Screening crystals that contain tin by Young's modulus

Among 9 crystals that contain tin, one with a Young's modulus of 58.29 GPa to within 4.00 GPa is sought. Each candidate in turn is calculated with MACE-MPA-0 in MACE.

For each candidate the mean nearest-neighbour distance is already known from earlier work of this kind and appears in the table that follows.

| candidate | mean nearest-neighbour distance (Å) |
|---|---|
| AgSn3 (P-6m2) | 3.1139 |
| AuRhSn2 (P-3m1) | 2.7297 |
| KLaSn2O6 (Fm-3m) | 2.2156 |
| SiSn (wurtzite) | 2.6079 |
| GeSnSb4Te8 (C2/m) | 3.0115 |
| ZnCdSn4O10 (Amm2) | 2.0509 |
| Zn2Cd2GeSn3O12 (R3) | 2.0380 |
| Ge5Sn4Pb (R3m) | 2.6320 |
| Mg2CdSnS4 (P4/mmm) | 2.6716 |

For crystals that contain tin, previous results indicate that the Young's modulus is mostly lower where the mean nearest-neighbour distance is larger. The search uses this to select candidates.

The search starts with AgSn3, which gives 10.29 GPa.

To raise the value, a crystal with a smaller mean nearest-neighbour distance is needed. AuRhSn2, with 2.7297 Å, gives 77.99 GPa.

To bring the value down, a crystal with a larger mean nearest-neighbour distance is needed. GeSnSb4Te8, with 3.0115 Å, gives 29.31 GPa.

After three runs, the search closes without a crystal of the required kind. The rule applied throughout, together with the values obtained, points to a mean nearest-neighbour distance between 2.7297 Å and 3.0115 Å, yet no remaining candidate lies in that range. Of the computed crystals, AuRhSn2 comes nearest, with 77.99 GPa.